### Screening crystals that contain molybdenum for a given density

Which of 11 crystals that contain molybdenum has a density of 8.4 g/cm³, within 0.3 g/cm³? I calculate the density one candidate at a time with PET-OMat-S in UPET 0.3.1. The mean atomic mass is already known for each candidate, as listed below.

\begin{tabular}{lr}
\hline
candidate & mean atomic mass (u) \\
\hline
WMoN2 (R3) & 77 \\
MoTe2O9 (P4/mmm) & 41 \\
TiMo4 (I4/m) & 86 \\
NbMo2Ge6 (C222) & 80 \\
WMo3 (Immm) & 118 \\
MoSeO4 (Cmmm) & 40 \\
WMo8 (I4/mmm) & 106 \\
HfMo2N3 (P-3m1) & 69 \\
TiCoNiMo (F-43m) & 65 \\
AlMoC2 (P-6m2) & 37 \\
Al10CoMo (R-3) & 35 \\
\hline
\end{tabular}

For crystals that contain molybdenum, earlier results show mean atomic mass and density mostly rising together: a higher mean atomic mass usually means a higher density. I pick candidates accordingly.

First, WMoN2: 12.6 g/cm³.

Above the target, so the next candidate should have a lower mean atomic mass. MoSeO4, at 40 u, gives 5.5 g/cm³.

That is too low, so I turn to a crystal with a higher mean atomic mass: TiCoNiMo, at 65 u. It gives 8.4 g/cm³.

The result is close enough to 8.4 g/cm³. I take this crystal as the answer.